The task is to determine the pressure that brings the lattice parameter a of Ga2CuAuO4 (P-6m2) to 2.966 Å ± 0.003 Å, by calculations with PBEsol in VASP. Results can be obtained at 0, 3, 6 and 9 GPa, but not at intermediate settings.

Starting at 0 GPa, the calculation returns 2.988 Å.

The current result is too high, and pressure usually shortens the lattice parameters. This points to 3 GPa as the next setting. The run there gives 2.966 Å. The target was 2.966 Å. This result is within the tolerance, so no further run is needed.